The aim is to establish the strain along [11-20] under uniaxial stress for which the mean nearest-neighbour distance of HfSe2 (CdI2 type) lies within 0.0004 Å of 2.6607 Å. To this end, runs at several settings were made with PBE+D3(BJ) in GPAW 26.7.0. It should be understood that results can be obtained solely at -1.5, -1, -0.5 and 0 %.

The first run, at 0 %, gives 2.6690 Å.

The value obtained so far is too high. Since stretching a crystal usually moves its atoms apart, the next run is made at −0.5 %, which gives 2.6662 Å.

According to a straight line through the last two points, the target lies at about −1.48 %. Of the available settings, −1.5 % is nearest. It yields 2.6607 Å.

The deviation from the target is within the tolerance, and the search ends here.